Searching point defects in crystals that contain lanthanum for a target change in volume per atom

Which of 9 point defects in crystals that contain lanthanum has a change in volume per atom of −1.91 %, within 0.20 %? We calculated the change in volume per atom with PBEsol in CP2K, one candidate at a time.

Earlier calculations give the distance to the site's neighbours of every candidate. These values are listed below.

```
candidate  crystal structure                      defect  mean distance to neighbours (Å)
LaPd2Sb2              P4/nmm                      25% Pb                           2.7422
LaRh3B                 Pm-3m                      25% Al                           2.3320
KLaTa2O6               Fm-3m                     8.33% F                           2.1344
LaSn3             Cu3Au type  Sb-doped, cell of 32 atoms                           3.4147
La3Al11                 Immm                    16.7% Hf                           3.3514
La2TaNbO8                 C2   Y-doped, cell of 24 atoms                           2.3956
LaTiSi2               Pmc2_1                      25% Nb                           2.6736
La2BiO2               I4/mmm                       10% C                           2.3602
LaY3Se4                Pm-3m  Lu-doped, cell of 32 atoms                           2.7725
```

The choice of candidates followed a trend from earlier results for point defects in crystals that contain lanthanum. In these, the change in volume per atom mostly falls as the distance to the site's neighbours rises.

For La3Al11 with 16.7% Hf, the first candidate, the change in volume per atom is −2.87 %. To raise the result, we chose Lu-doped LaY3Se4, whose distance to the site's neighbours is smaller (2.7725 Å). This gives −1.80 %. It is therefore the crystal we were looking for. The search took two runs.